# Tuning the entropy at 298 K of ZnTe (zinc blende) through the pressure

The question was at which pressure the entropy at 298 K of ZnTe (zinc blende) reached 39.9 J/(K·mol of atoms), within 0.1 J/(K·mol of atoms). We answered it with PBEsol calculations in Quantum ESPRESSO. We could run the calculations at 0, 1.5, 3 and 4.5 GPa and at no other settings.

We started at 0 GPa. The result was 40.8 J/(K·mol of atoms). The first run had used the setting at one end of the range. Its result was too high. Only settings on one side were left. The next was 3 GPa. It gave 39.9 J/(K·mol of atoms). That met the tolerance. The search was over after two runs.